Finding a target band gap among crystals that contain carbon

Using GAM in VASP 6.6.1, we calculate the band gap of 9 crystals that contain carbon one by one until one reaches 2.07 eV, within 0.20 eV. The crystal structures were relaxed beforehand with r2SCAN+rVV10, a different method from the one used for the values here. Each candidate's mean atomic mass is known from the start and appears in the following table.

\begin{tabular}{lr}
\hline
candidate & mean atomic mass (u) \\
\hline
Se2C (rutile) & 56.7 \\
CO2 (rutile) & 14.7 \\
CO2 (Cmce) & 14.7 \\
CO2 (R-3c) & 14.7 \\
Se2C (P4\_2/mnm) & 56.7 \\
Se2C (Pbcn) & 56.7 \\
CuAgC4N6 (Amm2) & 25.3 \\
CO2 (fluorite) & 14.7 \\
CO2 (P4\_2/mnm) & 14.7 \\
\hline
\end{tabular}

Within crystals that contain carbon, the band gap has mostly been smaller where the mean atomic mass is higher, according to earlier results. This rule, limited to crystals that contain carbon, steers the choice of candidates.

We begin with CO2 (R-3c). Its band gap comes out as 6.71 eV.

The value is too high. A higher mean atomic mass should help, so Se2C (rutile) (56.7 u) is next. Its result is 2.08 eV.

This crystal meets the target of 2.07 eV, and the search stops after two runs.